The question addressed here is which of 9 sheets that contain tin has a minimum direct gap of 3.381 eV, within 0.080 eV. The minimum direct gap is calculated for one candidate at a time with rVV10 in the unnamed plane-wave code. Earlier calculations provide the mean nearest-neighbour distance of each candidate, as listed in the following table.

| candidate | form | mean nearest-neighbour distance (Å) |
|---|---|---|
| SnSb2Te4 | 2 layers | 3.1143 |
| SnO | 2 layers | 2.1634 |
| PtSnSe4 | 2 layers | 2.6045 |
| Sn3TeSe8 | single layer | 2.7828 |
| SnBiSbS4 | single layer | 2.8137 |
| Pt2Sn3S10 | single layer | 2.5082 |
| FeSn2C6N6 | 2 layers | 1.3661 |
| GeSnBi4Te8 | single layer | 3.0977 |
| SnAs2Te2Se2 | single layer | 2.8435 |

For sheets that contain tin, the minimum direct gap has been found in most cases to decrease as the mean nearest-neighbour distance increases, which informs the selection of the next candidate.

For Sn3TeSe8, the first candidate, the minimum direct gap is found to be 0.812 eV. Because this value is below the target, the next calculation concerns FeSn2C6N6, whose mean nearest-neighbour distance is smaller, at 1.3661 Å. It returns 3.337 eV. This crystal is therefore the one sought, and the search concludes.